Target: a band gap of 3.89 eV, within 0.10 eV. Candidates: 13 crystals that contain nitrogen. Method: HSE06 in VASP 6.6.1, one crystal per run.

Earlier calculations give the following values of mean nearest-neighbour distance for the candidates:

```
candidate,mean nearest-neighbour distance (Å)
CN (Pnnm),1.4242
Al3Ga5P4N4 (P1),2.0392
MgHfN2 (I4_1/amd),2.1839
AsNO (Cc),1.7315
ScInN2 (P4/nmm),2.2424
SiSn5N8 (Pm),1.9402
Sc3Ga5N8 (I-4m2),1.9866
Na4P3C4N (Amm2),1.8377
LaN (rock salt),2.6417
YSc2InN4 (P2/m),2.2847
Zn2GaPN4 (I-4),1.7838
Sc3Al4GaN8 (Cm),1.9298
Ge3N4 (P6_3/m),1.8297
```

We rely on a trend seen earlier for crystals that contain nitrogen: where the mean nearest-neighbour distance is larger, the band gap is mostly smaller. This helps decide which candidate comes next.

1. We start with AsNO. It gives 4.22 eV.
2. To bring the value down toward the target, we try a larger mean nearest-neighbour distance. Ge3N4, at 1.8297 Å, gives 3.84 eV.

The calculation for Ge3N4 gives 3.84 eV, which meets the target. We stop here after two runs.